### Searching among crystals with the cubic Laves structure that contain scandium for a target density

The target is a density of 1.71 g/cm³, within 0.10 g/cm³, among 9 crystals with the cubic Laves structure that contain scandium. Calculations with PBE in VASP were done for one candidate at a time.

The following table lists the known mean atomic mass of each candidate.

```
candidate  mean atomic mass (u)
Sc2Ta                      90.3
Sc2I                       72.3
Sc2Cd                      67.4
ScAl2                      33.0
Na2Sc                      30.3
Ca2Sc                      41.7
ScSi2                      33.7
Sc2Si                      39.3
Sr2Sc                      73.4
```

For crystals with the cubic Laves structure that contain scandium, earlier results suggest that a higher mean atomic mass usually goes with a higher density. This trend helped to decide which candidate to try next. The first candidate is Sc2Si, and its density comes out as 3.17 g/cm³. As this is too high, a crystal with a lower mean atomic mass was needed, and Na2Sc, at 30.3 u, gives 1.73 g/cm³. This lies close enough to the target of 1.71 g/cm³, so the search ended with this crystal after two runs.